Which of these 14 films with (0001) faces reaches a work function of 2.994 eV within 0.060 eV? Running them in turn with PBEsol in VASP. Below is the mean nearest-neighbour distance for every candidate, taken from earlier calculations.

| candidate | crystal structure | film | mean nearest-neighbour distance (Å) |
|---|---|---|---|
| Pb(0001) | hcp | 8.8 Å | 3.442 |
| Zr3CN(0001) | R-3 | 5.3 Å | 2.116 |
| Rh3Si2(0001) | P-3m1 | 15.1 Å | 2.392 |
| LaSm(0001) | – | 12 Å, Sm at the surface | 3.642 |
| In2Ni2Si(0001) | – | 11 Å, Si at the surface | 2.476 |
| Ti3Nb2(0001) | – | 12 Å, Nb at the surface | 2.866 |
| Sc(0001) | hcp | 20.3 Å | 3.139 |
| CoIr(0001) | – | 8 Å, Ir at the surface | 2.435 |
| Mo2As2O(0001) | R-3m | 6.3 Å | 2.093 |
| Mn3Sn(0001) | P6_3/mmc | 6.4 Å | 2.531 |
| Ge2Pb3(0001) | – | 15 Å, Ge at the surface | 3.119 |
| NbSi2(0001) | P6_222 | 4.4 Å | 2.542 |
| LuAl3(0001) | P6_3/mmc | 6.9 Å | 2.799 |
| Ag3Sn(0001) | P6_3/mmc | 4.7 Å | 2.921 |

Among films with (0001) faces, earlier results link a larger mean nearest-neighbour distance to a smaller work function in most cases. The choice follows this. Ge2Pb3(0001) first. Result: 4.391 eV. Too high. Next comes Pb(0001), whose mean nearest-neighbour distance is larger at 3.442 Å. Its result is 4.166 eV. Over target, so larger mean nearest-neighbour distance next. Candidate LaSm(0001), mean nearest-neighbour distance 3.642 Å. Result: 2.970 eV. This crystal is the one we wanted. Search done after three runs.